Let me now determine at which biaxial strain in the (001) plane the isotopically pure lattice thermal conductivity at 300 K of SiC (zinc blende) equals 524.33 W/(m K) to within 3.00 W/(m K). I calculate it with PET-MAD-S 1.6, running UPET. For this question I work with the settings -0.5, 0, +0.5 and +1 % only, because those are the ones at which a run can be done.

To start, I take 0 % and get 537.81 W/(m K).

That is too high, and a single run does not tell me which way to go, so I try +0.5 % next. This gives 524.31 W/(m K).

This is close enough to the target of 524.33 W/(m K), and the search ends after two runs.

Interpolating between the runs, I would expect exactly 524.33 W/(m K) at about +0.499 %.